Which of 12 crystals of space group R-3m has a shear modulus of 21.15 GPa, within 1.00 GPa? The shear modulus is calculated with SevenNet-0 in SevenNet 0.13.0, one candidate at a time.

From earlier calculations, the candidates have the following values of mean nearest-neighbour distance:

<table>
<tr><th>candidate</th><th>mean nearest-neighbour distance (Å)</th></tr>
<tr><td>CuScO2</td><td>1.92</td></tr>
<tr><td>Mn5Al2</td><td>2.42</td></tr>
<tr><td>InFe2Co4Ge</td><td>2.43</td></tr>
<tr><td>Mg2Ti3GaO8</td><td>2.00</td></tr>
<tr><td>Mg6As3P</td><td>2.64</td></tr>
<tr><td>Ga5Co2Ru3</td><td>2.52</td></tr>
<tr><td>TlBiTe2</td><td>3.25</td></tr>
<tr><td>GdScTe2</td><td>2.98</td></tr>
<tr><td>Eu2SeO</td><td>2.74</td></tr>
<tr><td>Al4CoAgRu2</td><td>2.49</td></tr>
<tr><td>VNi4Si10</td><td>2.33</td></tr>
<tr><td>Ta4NbC5</td><td>2.24</td></tr>
</table>

For crystals of space group R-3m, earlier results link a larger mean nearest-neighbour distance to a lower shear modulus in most cases. The choice of the next candidate follows this trend.

For the first candidate, CuScO2, the shear modulus comes out as 42.85 GPa. To lower the result, a crystal with a larger mean nearest-neighbour distance is taken: VNi4Si10 (2.33 Å). Its result is 24.17 GPa. A straight line through the last two results puts the target at a mean nearest-neighbour distance of about 2.40 Å. Of the crystals left, Mn5Al2 comes nearest (2.42 Å) and gives 53.80 GPa. Against the rule of thumb, Mn5Al2 moved the result away from the target. The mean nearest-neighbour distance alone does not decide the outcome. Since the value lies above the target, Eu2SeO is chosen next for its larger mean nearest-neighbour distance of 2.74 Å. It yields 21.15 GPa. This crystal meets the target of 21.15 GPa within the tolerance and is the one that was looked for.